We seek the biaxial strain in the (001) plane at which Mn3Co3Pt2 (P4mm) has a strain normal to the plane of -0.946 %. A deviation of 0.200 % is accepted. The strain normal to the plane is calculated with MACE-MPA-0, using MACE 0.3.16. Runs are possible at -2, -1, +1 and +2 %, and at no other setting.

We begin at -1 %. The result is 0.996 %. So far the result is too high. It is known that a crystal that is stretched in a plane usually gets thinner across it. The search therefore moves to +1 %. The value there is -1.010 %. This lies within the tolerance of the target, so the search ends. If we interpolate between the runs, exactly -0.946 % corresponds to about +0.94 %.